Screening of crystals of three elements for a target density

Calculations with WC in Quantum ESPRESSO are used to find, among 10 crystals of three elements, a crystal whose density equals 3.558 g/cm³ to within 0.300 g/cm³. Only one candidate is calculated at a time.

The table below summarizes the mean atomic mass of each candidate, which does not need to be calculated.

```
candidate,structure,mean atomic mass (u)
RbAlO2,Fd-3m,36.1
TaVC2,P-6,64.0
ZrWN,P3m1,96.4
MnNi2Sn,Heusler,72.8
LaAlP2,P3m1,57.0
Li2InPt,F-43m,80.9
ZrRuSi2,P4/mmm,62.1
GaInN2,P-4m2,53.1
TiAlSb2,P-4m2,79.6
Sc3InN4,Pm-3m,38.2
```

In earlier results for crystals of three elements, the mean atomic mass and the density mostly increase together. This relation, limited to crystals of three elements, served as a guide in the search.

A first calculation is performed for ZrWN and yields a density of 11.590 g/cm³.

Since the value is too high, the search moves to a lower mean atomic mass. For Sc3InN4, with 38.2 u, 5.487 g/cm³ is obtained.

This result is too high, so a crystal with a lower mean atomic mass is taken next: RbAlO2, with a mean atomic mass of 36.1 u. It gives 3.671 g/cm³.

This crystal is thus the one sought, and no further candidates were calculated. In total, three runs were made.